**Finding the biaxial strain in the (0001) plane that gives Ga2Ge2Te5 (P-3m1) a chosen volume per atom**

The question is which biaxial strain in the (0001) plane brings the volume per atom of Ga2Ge2Te5 (P-3m1) to 27.41 Å³, within 0.03 Å³. Runs with rev-vdW-DF2 in VASP are used to find it. Only the settings 0, +1, +2 and +3 % are accessible in the calculations.

The search begins at +2 %, which gives 27.51 Å³.

It is known that stretching a crystal usually gives it more volume. With the current value too high, this fixes the side on which the next setting lies. The run at +1 % gave 27.35 Å³. The search ends without a setting that meets the target. The results for the neighbouring settings +1 % and +2 % enclose the target of 27.41 Å³. Both lie outside the tolerance. The better of the two is +1 %, which gives 27.35 Å³. Interpolating linearly between them gives about +1.4 % for the target.